In this example we ask at which biaxial strain in the (001) plane the volume per atom of Cr6IrRuN2 (P4/mmm) reaches 10.951 Å³, within 0.020 Å³. We answer the question with calculations using MACE-MPA-0 in MACE. It should be kept in mind that runs are possible at 0, +1, +2 and +3 % and at no other settings.

We begin at +3 % and obtain 11.262 Å³. Our result is too high, and we use what is known to decide the next step. As stretching a crystal usually gives it more volume, the appropriate setting is +1 %. With it we obtain 10.954 Å³. This is within the tolerance of the target, so the search ends here after two runs.